For YSc2In2N5 (C2/m) I look for the share of In replaced by Al that brings the lattice parameter c to 5.4939 Å, give or take 0.0100 Å, using r2SCAN in VASP. My calculations are restricted to 0, 25, 50, 75 and 100 %, so the answer has to come from those runs.

At 25 % the first run gives 5.6064 Å. The value is above the target, but one point is not enough to know which way to go. At 50 % I get 5.5306 Å. Closer, but not there yet. I go on to 75 %, which gives 5.4936 Å. That is inside the tolerance, and I need no further runs.